# NbO2 (I4_1/amd): volume per atom as a function of pressure

Which pressure gives NbO2 (I4_1/amd) a volume per atom of 11.452 Å³? The tolerance is 0.030 Å³. Runs with PBE in Quantum ESPRESSO settle this. Each run must use one of the settings 0, 3, 6 and 9 GPa.

Starting at 0 GPa gives a value of 12.035 Å³. The result up to now is too high. The relevant fact is that pressure lowers the volume per atom. This points toward 6 GPa. At 6 GPa the value is 11.643 Å³. The last two runs define a straight line. It meets the target at about 8.9 GPa. At 9 GPa, the nearest setting, the value is 11.469 Å³. This value counts as a match for the target of 11.452 Å³. The search ends here.